Among 16 crystals of space group Cmcm, a formation energy of -1.075 eV/atom, within 0.100 eV/atom, is sought. Each candidate is calculated in turn with PBE in VASP.

Earlier calculations give the mean nearest-neighbour distance for each candidate, as follows.

| candidate | mean nearest-neighbour distance (Å) |
|---|---|
| LuRe2SiC | 2.1975 |
| LaTi2NbO7 | 1.9778 |
| AgBF4 | 1.6055 |
| CaIrS2O | 2.2770 |
| ScGe | 2.7048 |
| Zr2HfCN2 | 2.2871 |
| ZrCu | 2.6566 |
| CuAgAu2Sn2 | 2.7580 |
| MgTi2O4 | 2.0411 |
| MgTi2O5 | 1.9000 |
| YAlGe | 2.8035 |
| SrPb | 3.3257 |
| CdSn2O5 | 2.0802 |
| Ag2SiO3 | 1.8198 |
| ZnSn2O5 | 2.0364 |
| RbInSe | 3.3434 |

Within crystals of space group Cmcm, earlier results show mean nearest-neighbour distance and formation energy mostly rising together, a larger mean nearest-neighbour distance with a higher formation energy. This guides the search.

The first candidate is SrPb, with a formation energy of -0.554 eV/atom. Too high. Next is a crystal with a smaller mean nearest-neighbour distance: YAlGe, at 2.8035 Å. It gives -0.673 eV/atom. The value lies above the target, so ZrCu is chosen for its smaller mean nearest-neighbour distance, 2.6566 Å. It yields -0.134 eV/atom. Against the rule of thumb, ZrCu moved the result away from the target. The mean nearest-neighbour distance does not decide alone. As the last result is too high, we move to CdSn2O5, whose mean nearest-neighbour distance is smaller at 2.0802 Å, and obtain -1.448 eV/atom. Following a linear estimate, the target should lie at a mean nearest-neighbour distance of about 2.2438 Å. No remaining crystal is closer to this than CaIrS2O, at 2.2770 Å. Its result is -1.091 eV/atom. The result is within the tolerance. This crystal is the one sought, found after five runs.